The question is which of 11 crystals that contain copper has a Young's modulus of 99 GPa to within 5 GPa. The Young's modulus is obtained candidate by candidate from PW91 calculations in SIESTA. From earlier calculations, the volume per atom of each candidate is already known, and the values are listed below.

| candidate | structure | volume per atom (Å³) |
|---|---|---|
| CuPd | CsCl type | 13.704 |
| CuAg5Sn2 | Pmm2 | 18.816 |
| Al2CuAg | Imm2 | 15.423 |
| Na3CuBr4 | P-43m | 31.553 |
| NiCu3 | Cu3Au type | 11.509 |
| Ta2Cu | P4/mmm | 18.017 |
| Cu3Pt | Cu3Au type | 12.938 |
| FeCu | P4/mmm | 11.971 |
| ZrCu | CsCl type | 17.265 |
| Na3CuI4 | P-43m | 39.405 |
| Na3CuCl4 | P-43m | 26.743 |

Since earlier results for crystals that contain copper show that a larger volume per atom mostly comes with a lower Young's modulus, we choose the next candidate with this in mind.

The search starts with CuPd, for which the result is 115 GPa. The result is too high, so we pick ZrCu, which has a larger volume per atom of 17.265 Å³. Its calculation gives 85 GPa. A linear estimate based on the last two results gives a volume per atom of about 15.603 Å³, and Al2CuAg, with 15.423 Å³, is closest among the remaining candidates. Its result is 100 GPa. This is the crystal we were looking for, so the search ends here after three runs.